### Search over share of As replaced by P for a chosen band gap in Al3SbAs2 (I-4m2)

The band gap of Al3SbAs2 (I-4m2) is to be brought to 1.132 eV (tolerance 0.010 eV) by varying the share of As replaced by P. Each run uses PBEsol+D3 in PySCF. Structures: relaxed with PBEsol before these calculations. Settings that can be run are limited to 0, 25, 50, 75 and 100 %.

Run 1, at 100 %, gives 0.859 eV. The starting setting was the end of the available range, and its value was too low. The search can move in one direction only. Next: 50 %, giving 0.995 eV. Still short of the target. Next run further on, at 25 %: 1.018 eV. The step was in the right direction but fell short. At 0 % the result is 1.135 eV. That meets the target 1.132 eV within tolerance. Search stopped after four runs.

All runs described above are listed below in the order they were made.

| share replaced (%) | band gap (eV) |
|---|---|
| 100 | 0.859 |
| 50 | 0.995 |
| 25 | 1.018 |
| 0 | 1.135 |